SnS2 (CdI2 type): finding the number of layers that gives the wanted ionisation energy

The task: find the number of layers at which SnS2 (CdI2 type) has an ionisation energy of 6.934 eV, within 0.010 eV. We use PBE+D3 in CP2K for each run. The geometry of each crystal was relaxed earlier, using PBE+D3(BJ). Only a fixed set of settings can be run: 1, 2, 3 and 5 layers.

We start at 2 layers. The result is 6.896 eV.

We are below the target, but one run gives no direction. The second run, at 1 layer, gives 6.931 eV.

That is within the tolerance, so the search stops here.